The question is at which biaxial strain in the (001) plane the band gap of ZrHfO4 (Cmmm) reaches 3.375 eV, within 0.020 eV. Calculations with PBEsol in VASP 6.6.1 answer it. Each run must use one of the settings -1.5, 0, +1.5 and +3 %.

A first calculation at 0 % yields 3.614 eV. The result is too high. A second point is needed to find the direction. At +1.5 % the value is 3.495 eV. The last two runs define a straight line. It meets the target at about +3.0 %. At +3 %, the nearest setting, the value is 3.382 eV. This lies within the tolerance, and the search ends.